The aim is to find, among 11 crystals of three elements, a crystal whose density is 9.931 g/cm³ within 0.200 g/cm³. We calculate one candidate after another, using PET-OMAD-S in UPET.

For every candidate we already know the mean atomic mass, given in the following table.

\begin{tabular}{lr}
\hline
candidate & mean atomic mass (u) \\
\hline
Si3Ge3Sn2 (R3m) & 67.45 \\
KYAl8 (C2/m) & 34.39 \\
Mg4Au3Rh (Im-3m) & 98.88 \\
BSbN2 (R3m) & 40.15 \\
LaNbS4 (I4\_1/a) & 60.01 \\
LiBO2 (I-42d) & 12.44 \\
LaAl2B (P6\_222) & 50.92 \\
MgNi3C (Pm-3m) & 42.48 \\
CdPbS2 (P-4m2) & 95.93 \\
HfSnO4 (Pmn2\_1) & 60.20 \\
Na2W3O9 (P-3m1) & 52.96 \\
\hline
\end{tabular}

Among crystals of three elements, a higher mean atomic mass has mostly gone together with a higher density in earlier results. This helps us decide which candidate to try.

We start with LaNbS4, which gives 4.118 g/cm³.

Since this falls short, the next candidate should have a higher mean atomic mass. We take Mg4Au3Rh, with 98.88 u, and get 9.989 g/cm³.

Mg4Au3Rh meets the target with 9.989 g/cm³, after two runs.